Matching a desired formation energy across crystals that contain gallium

To find a crystal among 12 crystals that contain gallium with a formation energy of −0.736 eV/atom (within 0.090 eV/atom), candidates were calculated one after another at the MACE-MPA-0 level using MACE 0.3.16.

The volume per atom of each candidate is known from earlier calculations and is listed in the following table.

| candidate | structure | volume per atom (Å³) |
|---|---|---|
| GaInTe3 | Cc | 34.46 |
| Al3GaIn2N6 | Cm | 12.40 |
| NaGdGa6 | P4/mmm | 19.62 |
| YAlGaBiO6 | R3 | 11.60 |
| Al2GaBN4 | Aem2 | 9.55 |
| GaIn5SbAs4P | Pm | 29.21 |
| AlGaB4N6 | Pm | 7.57 |
| Lu3GaO6 | R3 | 12.65 |
| Al2Ga2SbP3 | Pm | 22.69 |
| Ti4GaSn | P-6m2 | 17.26 |
| GaBiO3 | R-3c | 12.07 |
| Ga8P5N3 | I4/mmm | 14.15 |

In earlier results for crystals that contain gallium, crystals with a larger volume per atom mostly had a higher formation energy as well, which guides the selection here.

The first candidate is Al2Ga2SbP3, with a calculated formation energy of −0.418 eV/atom.

Being too high, this led us to a candidate with a smaller volume per atom, namely NaGdGa6 (19.62 Å³), for which the calculation gives −0.263 eV/atom.

Contrary to the rule of thumb, the result for NaGdGa6 moved away from the target, which shows that the volume per atom alone does not determine the outcome. As the result is too high, Ti4GaSn was taken next because of its smaller volume per atom, 17.26 Å³, and it gives −0.358 eV/atom.

On a linear estimate from the two most recent results, the target corresponds to a volume per atom near 7.87 Å³. The closest remaining candidate is AlGaB4N6, at 7.57 Å³. Its result is −0.795 eV/atom.

With this result, the search has found the crystal it was looking for, after four runs.